Setting the volume per atom of ZrO2 (P4_2/nmc) by strain along [001] under uniaxial stress

For ZrO2 (P4_2/nmc), I searched for the strain along [001] under uniaxial stress that gives a volume per atom of 11.23 Å³, within 0.01 Å³. The runs used PBEsol in SIESTA 5.4.2. The settings available to me are -1, 0, +1 and +2 %, and nothing in between.

At 0 %, the first result is 11.14 Å³. Right now the value is too low. Since stretching a crystal usually gives it more volume, I moved to +2 %. The value there is 11.31 Å³. From the last two runs, a linear estimate gives about +1.1 %. The closest available choice is +1 %. The result there is 11.23 Å³. That result meets the target within the tolerance. No further runs are needed.